Finding the thickness of a film with (110) faces that gives CdS (zinc blende) its target band gap

The question for CdS (zinc blende) is at which thickness of a film with (110) faces its band gap reaches 1.743 eV, within 0.010 eV. We answer it with PBE calculations in VASP. Before these calculations, the structures were relaxed with a different method, PBEsol. The settings available for runs are 6.2, 8.2, 10.3 and 12.4 Å, and only those.

Starting point: 12.4 Å, which gives 1.577 eV. The starting run used an end-of-range setting, and the result undershot. Only one side is left to try, so 10.3 Å comes next, with a result of 1.644 eV.

That moved toward the target but fell short, so we push on to 8.2 Å and get 1.750 eV. That is inside the tolerance, so the search stops here after three runs.